For GaNi5P (P4/mmm), the biaxial strain in the (100) plane that gives a mean nearest-neighbour distance of 2.2787 Å, within 0.0020 Å, is sought with r2SCAN+rVV10 calculations in the unnamed code. Runs can be made at -1.6, -0.8, 0, +0.8 and +1.6 % and at no other settings.

The first run, at 0 %, gives 2.2942 Å.

The current value is too high. As stretching a crystal usually moves its atoms apart, the search steps to -0.8 % and obtains 2.2829 Å.

Going further in the same direction, to -1.6 %, gives 2.2717 Å.

No setting meets the target of 2.2787 Å. It lies between the results of the neighbouring settings -1.6 % and -0.8 %, but neither is within tolerance. The closest is -0.8 %, at 2.2829 Å. A straight line between the two results reaches the target at about -1.10 %.